# Finding the share of Se replaced by S that gives Y4P2Se3 (P-43m) a set maximum zone-centre vibration frequency

The maximum zone-centre vibration frequency of Y4P2Se3 (P-43m) depends on the share of Se replaced by S. We look for the setting that gives 361.12 cm⁻¹, within 3.00 cm⁻¹. Each run uses PBE in GPAW. Only a fixed set of settings is available: 0, 33.3, 66.7 and 100 %.

Run one uses 33.3 % and yields 344.96 cm⁻¹. We fall short of the target. A second run at 100 % shows the direction. It gives 362.55 cm⁻¹. This lies within the tolerance of the target, so the search ends.